# Finding the biaxial strain in the (001) plane that sets the volume per atom of NaLi3Ta2Nb2O12 (Cm)

Question: at which biaxial strain in the (001) plane does the volume per atom of NaLi3Ta2Nb2O12 (Cm) reach 15.36 Å³, within 0.04 Å³? We answer this with PBE calculations in VASP 6.6.1. The list of possible settings is fixed: -1.5, 0, +1.5 and +3 %. Runs at other settings are not possible.

The search begins at 0 %, with a result of 15.06 Å³. The search stands at a value that is too low. It is known that stretching a crystal usually gives it more volume. Following that, the next setting is +1.5 %. It gives 15.35 Å³. That is within the tolerance of the target. The search ends here.